# Screening crystals of space group P-4m2 that contain sulfur for a specified band gap

Sought: one of 9 crystals of space group P-4m2 that contain sulfur with a band gap of 1.4 eV, within 0.1 eV. Candidates are calculated one at a time with PBE in ABINIT. Earlier calculations give the mean nearest-neighbour distance for each candidate, as follows.

```
candidate	mean nearest-neighbour distance (Å)
CdZnS2	2.42
InAgS2	2.53
ZnPbS2	2.52
Hg2SeS	2.63
Zr3HfS8	2.55
ZrHfS4	2.54
BeHgS2	2.26
MgZnS2	2.39
ZnBeS2	2.19
```

Earlier results for crystals of space group P-4m2 that contain sulfur show that a larger mean nearest-neighbour distance mostly goes with a smaller band gap. This guides the choice of candidates.

1. First candidate: ZrHfS4. Its band gap comes out as 0.8 eV.
2. The value lies below the target, so CdZnS2 is chosen for its smaller mean nearest-neighbour distance, 2.42 Å. It yields 1.4 eV.

This meets the target within the tolerance, so the search ends here with this crystal.